## A crystal with a chosen band gap among crystals of space group P2_1/c that contain oxygen

Aim: find which of 14 crystals of space group P2_1/c that contain oxygen has a band gap of 4.56 eV, within 0.20 eV. The band gap is calculated with PBE in CP2K 2026.2, one candidate at a time. Table: formation energy for each candidate, from earlier calculations.

```
candidate  formation energy (eV/atom)
Ca2VSbO6                      -2.2277
CaLa2HfO6                     -3.3998
CaLa2TiO6                     -3.2419
LuScAl2O6                     -3.0553
Ca2TaBiO6                     -2.4201
Ca2ScVO6                      -2.8804
TiGeO4                        -2.2163
TiIrO4                        -1.7230
La2LuYO6                      -3.4420
Ag3O4                          0.0000
WO2                           -1.6288
HfTiO4                        -3.2906
RhRuO4                        -0.9402
CaLa2ZrO6                     -3.3285
```

The choice uses a trend seen before in crystals of space group P2_1/c that contain oxygen. Crystals of this kind with a higher formation energy mostly have a smaller band gap.

1. TiGeO4 is calculated first. The band gap is 1.41 eV.
2. The result is too low. Next is a crystal with a lower formation energy: La2LuYO6, with -3.4420 eV/atom. It gives 4.68 eV.

This crystal meets the target. The search is complete.